## Searching films that contain sulfur for a target ionisation energy

The aim is to find, among 10 films that contain sulfur, one with an ionisation energy of 5.827 eV (tolerance 0.040 eV). Each candidate is calculated in turn with HSE06 in the unnamed plane-wave code. Below are the band gaps of the candidates, as found in earlier calculations.

```json
[
  {"candidate": "BaTiS4(001)", "crystal structure": "C2/c", "film": "13.9 Å", "band gap (eV)": 2.29},
  {"candidate": "Ag2SO3(001)", "crystal structure": "P2_1/c", "film": "4.7 Å", "band gap (eV)": 3.61},
  {"candidate": "CdAg2SiS4(100)", "crystal structure": "I-42m", "film": "13.8 Å", "band gap (eV)": 1.70},
  {"candidate": "BeAg2SnS4(100)", "crystal structure": "I-4", "film": "5.6 Å", "band gap (eV)": 2.86},
  {"candidate": "Mg2InCuS4(100)", "crystal structure": "I-42m", "film": "14.0 Å", "band gap (eV)": 2.27},
  {"candidate": "Mg2ZnSe2S(100)", "crystal structure": "Cmc2_1", "film": "12.3 Å", "band gap (eV)": 3.63},
  {"candidate": "CaCu2S2(11-20)", "crystal structure": "P-3m1", "film": "11.5 Å", "band gap (eV)": 2.26},
  {"candidate": "Sc2TeS2(010)", "crystal structure": "Immm", "film": "12.6 Å", "band gap (eV)": 1.92},
  {"candidate": "ZnAlPS(11-20)", "crystal structure": "R3m", "film": "9.6 Å", "band gap (eV)": 2.56},
  {"candidate": "Ag2GeTeS2(010)", "crystal structure": "Imm2", "film": "11.9 Å", "band gap (eV)": 1.11}
]
```

Earlier results for films that contain sulfur show that those with a larger band gap mostly have a higher ionisation energy, which guides the choice. The first candidate is Mg2ZnSe2S(100), with an ionisation energy of 6.723 eV. Since the value is too high, we pick BaTiS4(001) with its smaller band gap (2.29 eV) and obtain 5.798 eV. The result is within tolerance, so this is the crystal sought, and the search ends after two runs.